The aim of this experiment is to find the strain along [010] under uniaxial stress at which Pb2SeS (Pmm2) has a density of 7.543 g/cm³, with a tolerance of 0.004 g/cm³. The runs use PBE in GPAW. We can perform runs at -0.5, 0, +0.5 and +1 %, but at no other settings.

We begin at 0 %, which yields 7.602 g/cm³.

The present result is too high, and stretching a crystal usually lowers its density. This points to +1 % as the next setting. There the value comes out at 7.544 g/cm³.

This value satisfies the tolerance, so the protocol stops at this point.